Which of these 9 films with (100) faces reaches an electron affinity of 4.538 eV, within 0.060 eV? We find out by running PBE+D3 in VASP 6.6.1 on one candidate after another. The structures used here had already been relaxed with PBE. We start from known values. Earlier calculations give the following band gaps:

| candidate | crystal structure | film | band gap (eV) |
|---|---|---|---|
| AlGaInAs3(100) | Imm2 | 8.3 Å | 1.0 |
| Na4AgCl5(100) | Immm | 8.0 Å | 2.5 |
| SiO2(100) | P4_12_12 | 5.1 Å | 5.6 |
| Si2PbC3(100) | Imm2 | 6.5 Å | 0.3 |
| Mg2SnO4(100) | Pbam | 5.2 Å | 2.0 |
| Al2AsP(100) | P-4m2 | 13.9 Å | 0.9 |
| AlGa2P3(100) | Imm2 | 11.7 Å | 1.2 |
| Al2InAs2P(100) | Imm2 | 8.2 Å | 1.2 |
| SrI2(100) | Pnma | 6.3 Å | 4.0 |

We can use a trend from earlier results. For films with (100) faces, the electron affinity is mostly smaller where the band gap is larger.

Starting with AlGa2P3(100), we get 4.216 eV. That is too low, so next we take a crystal with a smaller band gap: Al2AsP(100), whose band gap is 0.9 eV. It gives 4.533 eV. This is the crystal we were looking for, found after two runs.